The objective is to find, among 9 crystals that contain indium, a crystal whose transverse speed of sound is 2.05 km/s within 0.03 km/s. Each candidate is calculated separately with PET-MAD-S 1.6 in UPET 0.3.1.

The candidates and their mean nearest-neighbour distance, as obtained in earlier calculations, are listed in the table below.

```
candidate,structure,mean nearest-neighbour distance (Å)
Al2Ga3InP3N3,P31m,2.07
InP,zinc blende,2.56
GaInBiAs,R3m,2.58
GaInTlSb3,Imm2,2.77
Ga2In2Sb3As,Pm,2.61
In8AsP7,Cm,2.56
GaIn3Sb2As2,Pmm2,2.62
ZrIn3,Cu3Au type,3.16
GaInSb2,F-43m,2.71
```

Previous results for crystals that contain indium suggest that a larger mean nearest-neighbour distance is mostly accompanied by a lower transverse speed of sound. The next candidate is chosen on this basis.

The initial candidate is GaIn3Sb2As2, which gives 2.10 km/s. The result lies above the target, so GaInSb2 is taken next because of its larger mean nearest-neighbour distance of 2.71 Å. It gives 2.06 km/s. This crystal meets the target of 2.05 km/s within the tolerance and is the one sought.